Finding the biaxial strain in the (010) plane at which ZnCdSeS (Cm) reaches a chosen minimum direct gap

The task in this exercise is to find the biaxial strain in the (010) plane that brings the minimum direct gap of ZnCdSeS (Cm) to 2.07 eV, to within 0.01 eV, using HSE06@PBE as implemented in GPAW 26.7.0. The crystal structures used here had previously been relaxed with PBE. Calculations are available only at the following settings: -3, -1.5, 0, +1.5 and +3 %.

To start, we try 0 %, which gives 1.90 eV.
So far the value is below the target. A second point at -1.5 % gives 2.05 eV.
The direction was right, the distance too short. Going on to -3 % yields 2.07 eV.
Since this result is within the tolerance of the target, no further run is needed.

Gathered in one place, the runs of this exercise are listed below in the sequence in which they were made.

| strain (%) | minimum direct gap (eV) |
|---|---|
| 0 | 1.90 |
| -1.5 | 2.05 |
| -3 | 2.07 |